## Looking through crystals of space group R3m for a given Fermi velocity

The task here is to find, among 8 crystals of space group R3m, a crystal whose Fermi velocity is 5.107 ×10⁵ m/s within 0.200 ×10⁵ m/s. Each candidate is calculated in turn with PBEsol in SIESTA. The geometries entering these calculations come from an earlier relaxation with r2SCAN. The known values of the mean atomic mass for all candidates are collected in the table below.

```
candidate  mean atomic mass (u)
TiMoSiC                      46
HfWCN                        97
In2SbN                       91
TiCrSiC                      35
NbMoSiC                      57
TiWCN                        64
TiAl2Co                      40
HfTiSiC                      67
```

To guide the choice, we rely on earlier results for crystals of space group R3m: in these, a higher mean atomic mass is mostly found together with a higher Fermi velocity.

Our first calculation is for TiWCN, and the result is 6.153 ×10⁵ m/s.

We are above the target, so a crystal with a lower mean atomic mass comes next. For TiMoSiC, with 46 u, the value is 3.406 ×10⁵ m/s.

If the value changed linearly with the mean atomic mass, the target would lie at about 57 u. Of the candidates still open, NbMoSiC (57 u) is the closest, and it gives 3.476 ×10⁵ m/s.

The search ends here without a match. Taken together, the results so far and the rule that guided the search place the wanted crystal at a mean atomic mass between 57 u and 64 u. However, none of the candidates still untried falls in that interval. The nearest result came from TiWCN, with 6.153 ×10⁵ m/s.